To find the biaxial strain in the (001) plane at which MgZnAl4O8 (F-43m) has a volume per atom of 9.935 Å³, within 0.009 Å³, a series of SevenNet-l3i5 calculations was run in SevenNet 0.13.0. Runs can be performed at 0, +0.75, +1.5 and +2.25 %, and at no settings in between.

The search begins at 0 %, with a result of 9.755 Å³. At this point the result is too low. It is known that stretching a crystal usually gives it more volume. This points the search toward +1.5 %, where the value is 9.880 Å³. According to a straight line through the previous two runs, the target lies at about +2.16 %. At +2.25 %, the setting closest to this, the calculation gives 9.941 Å³. The value is close enough to the target, and the search ends after three runs.